For SrHfCO (R3m), the volume per atom should come to 15.250 Å³, within 0.030 Å³, and the task is to find the biaxial strain in the (0001) plane that does this. Calculations are made with PBE in GPAW 26.7.0. The calculations can be set up at -2.4, -1.6, -0.8 and 0 %, and at no other settings.

At -0.8 % the result is 15.040 Å³. So far the result is too low. It is known that stretching a crystal usually gives it more volume. That points to 0 % as the next setting, and it gives 15.236 Å³. The result is within the tolerance, so no further runs are needed. The search took two runs in total.